## Adjusting pressure to reach a target lattice parameter a for Pt2Si (I4/mmm)

The aim is to find the pressure at which the lattice parameter a of Pt2Si (I4/mmm) reaches 3.944 Å, within 0.002 Å. This is determined with PBE calculations in VASP. Runs are available at 0, 2.5, 5 and 10 GPa and at no intermediate or further settings.

A first run at 2.5 GPa results in 3.955 Å.

So far the result is too high. From physics, pressure usually shortens the lattice parameters. Accordingly, 5 GPa was run next, and it gave 3.943 Å. This is within the tolerance, so the search ends after two runs.